To find out which biaxial strain in the (001) plane gives Al3GaO6 (Cm) a strain normal to the plane of 0.911 %, within 0.090 %, we carry out a series of PBEsol calculations in VASP. Calculations are available only at the following settings: -1.5, -0.75, +0.75 and +1.5 %.

A first calculation at +1.5 % yields −0.785 %. With the result too low, we can rely on a simple physical fact: a crystal that is stretched in a plane usually gets thinner across it. The setting that this suggests next is +0.75 %, and it gives −0.406 %. Drawing a straight line through the two most recent results, the target lies at roughly −1.86 %. At the nearest setting, −1.5 %, the result is 0.925 %. With that, the target is met within the tolerance, and the search ends.